Screening crystals of space group Fm-3m for a target formation energy

Which of 10 crystals of space group Fm-3m has a formation energy of −1.4209 eV/atom, within 0.0800 eV/atom? We calculate the formation energy with PBEsol in VASP 6.6.1, one candidate at a time.

The following table shows the mean nearest-neighbour distance for all candidates, known from earlier calculations.

| candidate | mean nearest-neighbour distance (Å) |
|---|---|
| Ba6AsPN2 | 2.88 |
| Au7W | 2.88 |
| NiWPb2O6 | 2.11 |
| Rb2MnHgF6 | 2.26 |
| RbLaV2O6 | 2.08 |
| K3SbCl6 | 2.91 |
| Ba2ZnWSe6 | 2.71 |
| Cs2GeI6 | 3.04 |
| Rb2NaScF6 | 2.25 |
| Ba2TiSnO6 | 2.16 |

Among crystals of space group Fm-3m, earlier results show the formation energy mostly rising with the mean nearest-neighbour distance: a larger mean nearest-neighbour distance usually means a higher formation energy. This guides the search.

The first candidate is RbLaV2O6, and its formation energy comes out as −2.6900 eV/atom. Too low. Next is Ba2ZnWSe6, whose mean nearest-neighbour distance is larger, at 2.71 Å. Its result is −0.8670 eV/atom. That is too high, so the next candidate should have a smaller mean nearest-neighbour distance: Rb2MnHgF6, with 2.26 Å. It gives −2.2782 eV/atom. The search ends here without a hit. The rule that guided it, combined with what we computed, points to a mean nearest-neighbour distance somewhere from 2.26 Å to 2.71 Å. There is no untried candidate in that interval, so we stop. For the record, the closest result was the one for Ba2ZnWSe6, at −0.8670 eV/atom.